MgZnHg2O4 (Pmmm): finding the right pressure for a target lattice parameter a

We want the lattice parameter a of MgZnHg2O4 (Pmmm) at 3.291 Å, within 0.005 Å, and need the pressure that gets us there. Method: MACE-MPA-0, program: MACE 0.3.16. The available settings are limited to 0, 4, 8 and 16 GPa, and the answer must be sought among these.

We started at 0 GPa and got 3.324 Å.

4 GPa is the next setting to try, since the current value is too high and pressure usually shortens the lattice parameters. It comes out at 3.294 Å.

Close enough to 3.291 Å, so we're done.